This section records a search among 10 crystals of three elements for one with a minimum direct gap of 1.729 eV, within 0.200 eV. Each candidate was calculated in turn with PBEsol+U in VASP 6.6.1. Before the calculations, the crystal structures had been relaxed with PBE.

The table below gives the known mean atomic mass of every candidate.

```
candidate  structure  mean atomic mass (u)
HfTi3O8         P2/m                  37.5
MgZnF4       P-42_1m                  27.6
HfSn3O8         P2/m                  55.2
CdTiO3           R-3                  41.7
TiSnO4         I-4m2                  38.4
TiSiO4            C2                  23.3
ZrTiO4        P2_1/m                  33.8
VAlO4          I-4m2                  23.7
KLiF2         P4/mmm                  21.0
CuInS2         I-42d                  60.6
```

For crystals of three elements, earlier results indicate that a higher mean atomic mass mostly goes with a smaller value of minimum direct gap, and I chose the candidates with this in mind.

For the first candidate, CuInS2, the minimum direct gap is 0.396 eV. That is too low, so I turned next to a crystal with a lower mean atomic mass: HfSn3O8, whose mean atomic mass is 55.2 u. It gives 1.316 eV. Since the result is too low, the next candidate has a lower mean atomic mass. I chose CdTiO3 (41.7 u), which gives 3.075 eV. After three runs, the search ends without a match. From the results so far and the rule that guided the search, I expected the wanted crystal to have a mean atomic mass between 41.7 u and 55.2 u, but none of the untried candidates falls in that range. The closest result was that of HfSn3O8, at 1.316 eV.